This section searches for the biaxial strain in the (100) plane at which Si10GeSn5 (P2) has a band gap of 0.512 eV, within 0.009 eV. The runs use mBJ in VASP 6.6.1. Before these calculations, the crystal structures had been relaxed with r2SCAN. At present, the runs are limited to -1, 0, +1 and +2 %.

A first calculation at +2 % yields 0.332 eV. Starting from an end of the range produced a value that was too low, so all remaining candidates lie on one side. Next in line is +1 %, with a result of 0.421 eV. A linear estimate from the previous two runs gives about 0.0 %. Next comes 0 %, the nearest available setting, with 0.482 eV. The change went the right way and fell short, so the search continues to −1 %, where the result is 0.517 eV. This is within the tolerance, so the search ends here. Between the runs, an interpolation places exactly 0.512 eV at about −0.86 %.

Below is a record of each run described so far, listed in the order in which it was carried out.

```
strain (%)	band gap (eV)
2	0.332
1	0.421
0	0.482
-1	0.517
```